Which of the crystals of space group P-4m2 that contain nitrogen has the wanted bulk modulus

The target is a bulk modulus of 43.1 GPa, within 4.0 GPa. The candidates are 10 crystals of space group P-4m2 that contain nitrogen. They are calculated one after the other with PBEsol in VASP. The table lists the mean nearest-neighbour distance of each candidate from earlier calculations.

```
candidate  mean nearest-neighbour distance (Å)
CsYCdN2                                  2.491
Pt2BrN                                   2.160
Pd2NCl                                   2.112
NaHfCuN2                                 2.192
InAlN2                                   1.975
KTiCuN2                                  2.164
Ga2PN                                    2.099
Co2IN                                    2.014
GaInN2                                   2.014
B2PN                                     1.728
```

We rely on a trend seen in crystals of space group P-4m2 that contain nitrogen. There, the bulk modulus is mostly lower when the mean nearest-neighbour distance is larger. The trend applies only to crystals of space group P-4m2 that contain nitrogen.

The first candidate is B2PN. Its bulk modulus comes out at 232.0 GPa. Above target. We move to a larger mean nearest-neighbour distance and calculate CsYCdN2, at 2.491 Å. This gives 43.9 GPa. The result matches the target within the tolerance. The search ends with this crystal after two runs.